# Locating a crystal with a set density among crystals of space group I4_1md that contain boron

The density of 9 crystals of space group I4_1md that contain boron is calculated one candidate at a time, with PBE in VASP 6.6.1, until one reaches 6.56 g/cm³ within 0.20 g/cm³.

Known mean atomic mass of the candidates:

| candidate | mean atomic mass (u) |
|---|---|
| CrFeB2 | 32.37 |
| WMoB2 | 75.35 |
| TiMoB2 | 41.36 |
| B2TeS2 | 42.67 |
| VMoB2 | 42.13 |
| ReMoB2 | 75.95 |
| FeMoB2 | 43.35 |
| MnMoB2 | 43.13 |
| CrMoB2 | 42.39 |

The choice is guided by earlier results for crystals of space group I4_1md that contain boron: a higher mean atomic mass usually comes with a higher density.

1. The first candidate is MnMoB2, with a density of 7.56 g/cm³.
2. Too high. Next is a crystal with a lower mean atomic mass: CrFeB2, at 32.37 u. It gives 6.52 g/cm³.

This is within the tolerance, and the search stops at this crystal after two runs.